The question here is which of 8 crystals that contain oxygen has a band gap of 4.56 eV, to within 0.20 eV. I calculated the band gap of the candidates one after another with PBE+D4, using VASP.

The table below gives the known mean atomic mass of every candidate.

<table>
<tr><th>candidate</th><th>mean atomic mass (u)</th></tr>
<tr><td>La2O3 (P-3m1)</td><td>65.2</td></tr>
<tr><td>SnO (rock salt)</td><td>67.4</td></tr>
<tr><td>MgO (zinc blende)</td><td>20.2</td></tr>
<tr><td>GdO (zinc blende)</td><td>86.6</td></tr>
<tr><td>SiO2 (I4/mmm)</td><td>20.0</td></tr>
<tr><td>Al2O3 (P-6m2)</td><td>20.4</td></tr>
<tr><td>SnO (P4/nmm)</td><td>67.4</td></tr>
<tr><td>CdO (rock salt)</td><td>64.2</td></tr>
</table>

I chose candidates using a trend seen in earlier results for crystals that contain oxygen: those with a higher mean atomic mass mostly have a smaller band gap.

My first calculation was for SnO (rock salt), giving 1.05 eV. Since the result is below the target, the next candidate was Al2O3, with a lower mean atomic mass of 20.4 u. This gave 4.55 eV. This matches the target of 4.56 eV within the tolerance, so the search ended here after two runs.